### Which strain along a shortest lattice vector under uniaxial stress gives Y2C2IBr (single layer) the film height we want?

We want to know at which strain along a shortest lattice vector under uniaxial stress the film height of Y2C2IBr (single layer) comes to 6.648 Å, allowing 0.007 Å either way. CHGNet 0.3.0 calculations in the chgnet package will tell us. Keep in mind that runs exist for -1, 0, +1 and +2 % only.

The calculation at 0 % comes out at 6.606 Å.

Too low so far. Since one run says nothing about the direction, we add a run at -1 %. It gives 6.648 Å.

That meets the target of 6.648 Å within the tolerance, and the search ends.